Target: a density of 5.990 g/cm³, within 0.200 g/cm³, among 11 crystals of two elements. Candidates are computed one by one using PBE in CP2K 2026.2.

Each candidate with its known mean atomic mass:

| candidate | structure | mean atomic mass (u) |
|---|---|---|
| WP2 | P-6m2 | 82 |
| ZnCl2 | I-42d | 45 |
| Si3Ge | Imm2 | 39 |
| NaCl | rock salt | 29 |
| AlAg | C2/m | 67 |
| SrGa2 | P6/mmm | 76 |
| Nb2Se5 | C2/m | 83 |
| ZrO2 | P4_2/mnm | 41 |
| MgO | P6_3/mmc | 20 |
| Pt2Si | P6_3/mmc | 139 |
| Al4Ru3 | Cm | 59 |

Earlier results for crystals of two elements show that those with a higher mean atomic mass mostly have a higher density, which guides the choice.

1. The search begins with WP2, at 8.152 g/cm³.
2. Too high. Next is Al4Ru3, with the lower mean atomic mass of 59 u, giving 6.500 g/cm³.
3. The last two results, joined by a straight line, suggest a mean atomic mass of roughly 52 u. The remaining candidate nearest to it, ZnCl2 at 45 u, yields 2.635 g/cm³.

The search ends without a match. The results so far and the search rule put the wanted mean atomic mass between 45 u and 59 u, and no untried candidate falls in that range. The closest result was that of Al4Ru3, at 6.500 g/cm³.